This search determines the biaxial strain in the (001) plane that brings the minimum direct gap of Al4Sb3P (P-43m) to 1.363 eV (tolerance 0.010 eV). Each run is an HSE06@PBE calculation in GPAW 26.7.0. Lattice parameters and atomic positions were fixed at the values from a PBEsol relaxation. Runs are available only at -3, -2, -1 and 0 %.

The search starts at 0 %, where the value is 1.540 eV.

With the first run at an end of the range and its result too high, the remaining candidates lie on one side. -2 % is run next and gives 1.357 eV.

The result matches the target of 1.363 eV within the tolerance, so the search stops after two runs.